### Locating a required Debye temperature among crystals of two elements

From a set of 12 crystals of two elements, a crystal with a Debye temperature of 522.9 K, within 10.0 K, is to be found. For this, HSE06 calculations in the unnamed plane-wave code are carried out on one candidate after another. For all candidates, the mean atomic mass is available beforehand, as listed below.

```
candidate         mean atomic mass (u)
In2Ni (P4/mmm)                    96.1
In2Ru (P4/mmm)                   110.2
TaCu2 (P6/mmm)                   102.7
MgTe (R3m)                        76.0
In2Rh (P4/mmm)                   110.8
CoGe2 (I4/mcm)                    68.1
SrO (NiAs type)                   51.8
Au4W (I4/m)                      194.3
PtPb (NiAs type)                 201.1
TaB (rock salt)                   95.9
WSi2 (I4/mmm)                     80.0
NiSi (Pnma)                       43.4
```

Earlier results show a trend for crystals of two elements: those with a higher mean atomic mass mostly have a lower Debye temperature. Candidates are chosen with this in mind. The first candidate is WSi2, with a calculated Debye temperature of 640.9 K. As the value is too high, a candidate with a higher mean atomic mass is selected, namely In2Rh, with 110.8 u. Its result is 283.2 K. Joining the last two results by a straight line places the target near a mean atomic mass of 90.2 u. Among the candidates left, TaB (95.9 u) is the closest, and its calculation yields 520.9 K. This crystal is therefore the one sought, and the search ends here.